Which of the 10 films that contain tin has an ionisation energy of 4.32 eV, give or take 0.07 eV? I checked one candidate at a time with PBEsol calculations in VASP.

I have listed the band gap for every candidate below, as known from earlier calculations.

\begin{tabular}{lrrr}
\hline
candidate & crystal structure & film & band gap (eV) \\
\hline
SnPb4Se5(110) & I4/mmm & 9.1 Å & 0.49 \\
GeSnSb2Te3Se2(010) & Cm & 11.8 Å & 0.57 \\
SiGe3Sn2(100) & Imm2 & 6.3 Å, H-capped & 0.71 \\
Ge2SnS3(11-20) & P3m1 & 5.8 Å & 0.47 \\
ZnSnN2(11-20) & P3m1 & 5.1 Å & 0.28 \\
CdSnAs2(110) & I-42d & 6.5 Å & 0.25 \\
GeSnO4(100) & Cmmm & 6.5 Å & 1.16 \\
Li2SnO3(100) & Cmc2\_1 & 10.1 Å & 2.29 \\
SiSn(001) & Pmma & 6.0 Å, H-capped & 1.02 \\
TiNiSn(110) & half-Heusler & 4.1 Å & 0.17 \\
\hline
\end{tabular}

Among films that contain tin, a larger band gap has mostly gone with a higher ionisation energy in earlier results. That steered which candidate I picked next.

1. The first candidate was GeSnO4(100), and its ionisation energy came out as 8.18 eV.
2. Since the result was too high, I moved to a crystal with a smaller band gap, TiNiSn(110) (0.17 eV), and got 4.34 eV.

That puts it within the tolerance, so I stopped the search with this crystal.